**Pressure as a control parameter for the lattice parameter a of MgPbS2 (P3m1)**

It is to be determined at which pressure the lattice parameter a of MgPbS2 (P3m1) reaches 3.9554 Å, within 0.0100 Å. This is answered by calculations with r2SCAN in VASP 6.6.1. Runs are restricted to the settings 0, 2, 4 and 8 GPa.

The first run is made at 8 GPa and gives 3.8417 Å. The next setting is 4 GPa, since the value so far is too low and pressure usually shortens the lattice parameters. The run with 4 GPa returns 3.9514 Å. This is within the tolerance around the target of 3.9554 Å, and the search is ended after two runs.